**A search over biaxial strain in the (11-20) plane for a given minimum direct gap in AlPO4 (P3_121)**

For AlPO4 (P3_121), we look for the biaxial strain in the (11-20) plane that brings the minimum direct gap to 8.702 eV, allowing a tolerance of 0.005 eV. Each run is a calculation with PBE0@PBE in GPAW. The geometry of each crystal comes from an earlier relaxation with r2SCAN. The calculations are limited to a fixed set of settings, namely -2.4, -1.6, -0.8 and 0 %, and no values in between are available.

At -1.6 %, the starting point, the result is 8.675 eV. That is too low, and from one run we cannot tell which way to go. So we try 0 % as well, which gives 8.604 eV. If we draw a straight line through the last two points, it meets the target near -2.21 %. We take -2.4 %, the closest setting we have, and obtain 8.705 eV. That lies within the tolerance of the target, so the search ends here.